## Selecting one of the films with (110) faces by its surface energy

Among 10 films with (110) faces, one was sought whose surface energy came to 0.607 J/m², to within 0.040 J/m². The candidates were calculated one by one with SevenNet-0+D3(BJ), using SevenNet. Previous calculations supplied the mean nearest-neighbour distance of all candidates, which are set out in the following table.

\begin{tabular}{lrrr}
\hline
candidate & crystal structure & film & mean nearest-neighbour distance (Å) \\
\hline
Ba3ZnN2O(110) & P4/mmm & 14.4 Å & 2.2827 \\
GaSb(110) & zinc blende & 8.6 Å & 2.6330 \\
LiCl(110) & rock salt & 20.0 Å & 2.4702 \\
GaCuTe2(110) & I-42d & 8.5 Å & 2.5529 \\
Ca3BN3(110) & P4/mmm & 7.5 Å & 1.8850 \\
GaAlN2(110) & P4/mmm & 6.2 Å & 2.0312 \\
SrB6(110) & Pm-3m & 14.8 Å & 1.8808 \\
Y2Si2O7(110) & C2/m & 16.3 Å & 1.7465 \\
CsF(110) & rock salt & 8.4 Å & 2.8514 \\
Mg2As2O7(110) & C2/m & 15.3 Å & 1.7674 \\
\hline
\end{tabular}

Earlier results for films with (110) faces had shown that those with a larger mean nearest-neighbour distance mostly had a lower surface energy, and this guided the choice.

For SrB6(110), the first candidate, the surface energy was 2.626 J/m². The result exceeded the target, and a candidate with a larger mean nearest-neighbour distance was chosen, CsF(110) at 2.8514 Å. This gave 0.366 J/m². A linear estimate from the last two results placed the target near a mean nearest-neighbour distance of 2.7479 Å. The closest remaining candidate was GaSb(110), with 2.6330 Å, which gave 0.581 J/m². This crystal was therefore the one sought, and the search ended after three runs.